Task: find the share of Si replaced by Ge at which the volume per atom of Si3N4 (I-43d) reaches 10.178 Å³, within 0.070 Å³. Calculations with LDA in CP2K answer this. The available settings are 0, 16.7, 50, 83.3 and 100 %, and nothing in between can be run.

A first calculation at 100 % returns 10.881 Å³. Already at an end of the range, the first run gave a value that is too high. That leaves settings on one side only. Next is 83.3 %, which gives 10.628 Å³. By a linear estimate, the target lies near 54 %. The next run uses the nearest setting, 50 %, and returns 10.131 Å³. This lies within the tolerance. Done in three runs.